Among 12 crystals of space group P2/m that contain platinum, the one with a Debye temperature of 430.6 K is to be found, to within 8.0 K. The candidates are calculated one at a time in UPET with PET-OMat-S. Earlier calculations have provided the volume per atom of all candidates. They are collected in the following table.

| candidate | volume per atom (Å³) |
|---|---|
| PdPtTe2S2 | 22.88 |
| Co2NiPtSi8 | 13.72 |
| MnNi2Pt3 | 13.34 |
| Fe5Ni3Pt2 | 12.42 |
| CdAuPdPt | 17.05 |
| Ag2Au2Pt | 17.20 |
| CoPd2Pt | 14.46 |
| Mn3Co2Ni4Pt3 | 12.75 |
| Fe2Ni8PdPt | 11.81 |
| Fe2CoPt | 12.74 |
| Co3Ni4Pt | 11.49 |
| Al8Cd2NiPt | 18.65 |

The choice of candidates can be guided by earlier results for crystals of space group P2/m that contain platinum. In those, the Debye temperature was mostly lower when the volume per atom was larger.

A value of 295.9 K is obtained for Al8Cd2NiPt, the first candidate.

The result lies below the target. For this reason MnNi2Pt3 is taken next, as its volume per atom is smaller (13.34 Å³). A value of 336.0 K is obtained.

The value is too low. The next candidate is therefore Co3Ni4Pt, whose volume per atom of 11.49 Å³ is smaller, and 432.7 K is found for it.

This result lies within the tolerance, and the search among the crystals is stopped here after three runs.